### Setting the mean nearest-neighbour distance of SiC (P6_3mc) by varying the strain along [0001] under uniaxial stress

At which strain along [0001] under uniaxial stress does the mean nearest-neighbour distance of SiC (P6_3mc) reach 1.890 Å, within 0.001 Å? Runs with MEAM in LAMMPS 22 Jul 2025 answer this. The choice is limited to -0.8, 0, +0.8 and +1.6 %, since calculations are possible at these settings and at no others.

The first run, at 0 %, gives 1.886 Å. It is known that stretching a crystal usually moves its atoms apart. Because the current value is too low, the next run used +0.8 % and obtained 1.888 Å. By a straight line through the last two runs, the target lies at about +1.60 %. Taking the nearest setting, +1.6 %, the result is 1.890 Å. Since the result is within the tolerance, the search ends.